Screening crystals of space group Cmcm by volume per atom

The question is which of 10 crystals of space group Cmcm has a volume per atom of 13.18 Å³, within 0.30 Å³. We calculate the volume per atom one candidate at a time with revPBE in SIESTA 5.4.2. Each candidate's mean atomic mass is known beforehand and is listed here.

```
candidate  mean atomic mass (u)
Nb3N5                     43.59
VInO4                     38.29
YRe2SiC                  100.28
CaTi2O4                   28.54
TaInO4                    59.96
BaCaTi2O6                 36.91
V3N5                      27.86
Ta3N5                     76.61
SrO2                      39.87
InCd2N                    88.41
```

Earlier results for crystals of space group Cmcm show that a higher mean atomic mass mostly goes with a larger volume per atom. We use that to guide the choice.

1. We start with BaCaTi2O6. Its volume per atom is 12.56 Å³.
2. The result is below target, so a higher mean atomic mass is called for. Nb3N5 has 43.59 u and comes out at 13.18 Å³.

This is the crystal we were looking for, so the search stops after two runs.